Reaching a chosen minimum direct gap in TiSnPb2O6 (P2_1/c) by adjusting biaxial strain in the (001) plane

The question here concerns TiSnPb2O6 (P2_1/c): what biaxial strain in the (001) plane brings its minimum direct gap to 1.74 eV, give or take 0.01 eV? Calculations with r2SCAN, carried out in the unnamed code, provide the answer. Before these calculations, the crystal structures had been relaxed with a different method, namely PBEsol. Runs can be made at -1.5, 0, +1.5 and +3 %, but not at values in between or beyond these.

We begin at +1.5 %, where the calculation yields 1.90 eV. Because the value exceeds the target and one point alone does not reveal the trend, we add a run at 0 %, which yields 1.84 eV.

From the last two points, a straight line hits the target at about −2.5 %. Running at −1.5 %, as close as the settings allow, yields 1.74 eV. Since this is within the tolerance, no further runs are needed, and the search ends after three runs.